In this part we want to find which of 13 crystals of three elements has a minimum direct gap of 4.200 eV, within 0.200 eV. The minimum direct gap is calculated for one candidate at a time with HSE06@PBE in GPAW. For the crystal structures we relied on a previous relaxation done with PBEsol.

To guide the search, the table shows the known mean atomic mass of each candidate.

\begin{tabular}{lrr}
\hline
candidate & structure & mean atomic mass (u) \\
\hline
Ge2SiN4 & Cc & 32.8 \\
AlInSe3 & C2/m & 75.7 \\
LiTaO3 & R3c & 47.2 \\
Hf2CO6 & C222 & 51.7 \\
In2PO5 & P-1 & 42.6 \\
AlInAs2 & P-4m2 & 72.9 \\
Al2SiO5 & Pnma & 20.3 \\
LuYO3 & I4/mcm & 62.4 \\
SnSeS & P1 & 76.6 \\
MgCd5Te6 & P3m1 & 112.7 \\
Cs3BrCl2 & P-6m2 & 91.6 \\
W3MoO12 & P4mm & 52.5 \\
ZnAl2Se4 & spinel & 62.2 \\
\hline
\end{tabular}

Our choice was guided by earlier results for crystals of three elements, where those with a higher mean atomic mass mostly have a smaller minimum direct gap. First we calculated ZnAl2Se4: 2.538 eV. Since this is too low, the next candidate should have a lower mean atomic mass. We chose In2PO5 (42.6 u) and got 3.571 eV. From a straight line through the last two results, the target lies at a mean atomic mass of about 30.7 u. The nearest candidate left is Ge2SiN4, with 32.8 u, giving 4.229 eV. Since this is within the tolerance of the target, we can stop here.